The target is a minimum direct gap of 2.810 eV, with a tolerance of 0.090 eV, among 12 crystals of four elements. Each candidate is calculated separately with PBEsol in GPAW with local orbitals.

The mean atomic mass is already known for every candidate and is listed below.

| candidate | mean atomic mass (u) |
|---|---|
| AuSbP2O7 (C2) | 45 |
| CdPbTe2O6 (Pm) | 67 |
| Li3NbTe2S2 (Cmm2) | 54 |
| Pb4Te2SeS (Cm) | 149 |
| TiSiN2O (Cc) | 24 |
| Hf2TiSiO8 (I-4m2) | 47 |
| Li5PS4Cl2 (Amm2) | 22 |
| Al3Ga2InSb6 (Cm) | 89 |
| HfTi2Pb3O9 (Pm) | 69 |
| AuAsP2O7 (C2) | 41 |
| ScBSF4 (F-43m) | 23 |
| Al2InSb2As (Imm2) | 81 |

The choice follows a trend seen in earlier results for crystals of four elements: those with a higher mean atomic mass mostly have a smaller minimum direct gap. The first candidate is ScBSF4, with a minimum direct gap of 1.920 eV. That is too low, so the next pick has a lower mean atomic mass: Li5PS4Cl2, with 22 u. It gives 2.754 eV. This is close enough to 2.810 eV, and the search ends here after two runs.